This entry tracks the search for the biaxial strain in the (001) plane that brings the mean nearest-neighbour distance of Si (diamond) to 2.348 Å, within 0.001 Å, using PBEsol calculations in GPAW. The available runs cover -1, -0.5, 0, +0.5 and +1 %, and nothing in between or beyond.

At +1 %, the first result is 2.365 Å. So far the result is too high. We know that stretching a crystal usually moves its atoms apart, so the search moves to +0.5 %. That run gives 2.360 Å. Drawing a straight line through the last two results puts the target near -0.70 %. The nearest setting we can use is -0.5 %, with a result of 2.351 Å. Going by a straight line through the last two runs, the target should be at about -0.83 %. Running at the nearest setting, -1 %, gives 2.346 Å. The results for -1 % and -0.5 % bracket the target of 2.348 Å, and there is no setting between them. Neither is within the tolerance, so the search stops without a match. The nearest result is 2.346 Å, from -1 %. Connecting the two results by a straight line, the target is met at about -0.80 %.